Among 13 crystals of four elements, one is sought whose mean nearest-neighbour distance equals 1.87 Å within 0.04 Å. Each candidate is calculated in turn with SevenNet-l3i5+D3(BJ) in SevenNet.

Before the search, the mean atomic mass of all candidates is known. The values are given below.

```
candidate            mean atomic mass (u)
Hf3Ti3N4O6 (Cm)                        52
LaBiSe2O (P4/nmm)                     104
Li6Si2SnF18 (P3)                       21
Bi2Sb2Te3Se3 (Cm)                     128
GaInAsP (Pmn2_1)                       73
SrZrAl6O12 (C2)                        27
Sr2ScNbO6 (C2/c)                       41
AlGaCu2O4 (P-3m1)                      36
ZnGaTlO4 (R3m)                         58
Ba2TiSnO6 (Pmm2)                       54
CsRb5Au2Ge8 (Pmm2)                     96
Li2MgTa2O7 (I4/mmm)                    43
RbLiBrF (R3m)                          48
```

The choice is guided by earlier results for crystals of four elements, in which a higher mean atomic mass was mostly accompanied by a larger mean nearest-neighbour distance.

1. For the first candidate, ZnGaTlO4, the calculated mean nearest-neighbour distance is 2.02 Å.
2. The result lies above the target, so the search turns to RbLiBrF, whose mean atomic mass of 48 u is lower. Its calculated value is 2.63 Å.
3. The value for RbLiBrF runs against the expected trend and lies further from the target. Other factors besides the mean atomic mass play a part, and the search continues. Since the result is above the target, a crystal with a lower mean atomic mass is chosen next. This is SrZrAl6O12, whose mean atomic mass is 27 u, and its result is 1.80 Å.
4. A straight line fitted to the previous two results reaches the target at a mean atomic mass of about 29 u. Of those not yet calculated, AlGaCu2O4 (36 u) comes nearest and yields 1.89 Å.

Since this result is within the tolerance of the target value, the search among the candidates is complete.